The aim here is to find the strain along [100] under uniaxial stress at which the effective hole mass of In2Ge2O7 (C2/m) reaches 1.44 mₑ, within 0.02 mₑ. The calculations use PBE in Quantum ESPRESSO 7.5. The settings available for the runs were -1.6, -0.8, 0, +0.8 and +1.6 %, and no others.

Starting with -0.8 %, we get 1.29 mₑ. That is too low, and one run does not tell us which way to go, so a second run follows at +0.8 %. It gives 1.13 mₑ. A linear estimate from the last two runs puts the target near -2.30 %, so we run at -1.6 %, the closest setting available, and get 1.43 mₑ. Since the result now agrees with the target within the tolerance, no further runs are needed.